Suppose we want a crystal with a Debye temperature of 423 K, give or take 10 K, among 13 crystals that contain niobium. We calculate the Debye temperature of the candidates one by one with SevenNet-0, using SevenNet 0.13.0.

The table below gives the known mean atomic mass of each candidate.

```
candidate           mean atomic mass (u)
Ti2NbSnO8 (Imm2)                    36.3
Nb2SnO6 (P-3m1)                     44.5
TiNb3Ru4 (P4/mmm)                   91.4
Ta6Nb (R-3)                        168.4
Sm2NbVO8 (I-4)                      47.7
Ba2NbInO6 (Amm2)                    57.8
Na2TaNbO6 (P4/mmm)                  41.6
ZrTiNb2Si4 (Pm)                     54.7
ZrNb3O8 (P2/m)                      41.5
NbW2CN2 (P3m1)                      83.4
Ca2NbSnO6 (P4/mmm)                  38.8
Ti2Ta2NbVC6 (Amm2)                  56.1
LiSc2NbO6 (Pm)                      28.6
```

A useful guide here comes from earlier results for crystals that contain niobium. In these, a higher mean atomic mass is mostly found together with a lower Debye temperature, and we chose candidates accordingly. Our first choice is ZrNb3O8, with a calculated Debye temperature of 465 K. The result is above the target. Following the rule of thumb, we turn to a higher mean atomic mass and try ZrTiNb2Si4 (54.7 u), which gives 420 K. This crystal fulfils the target of 423 K. It is the one we were looking for, found after two runs.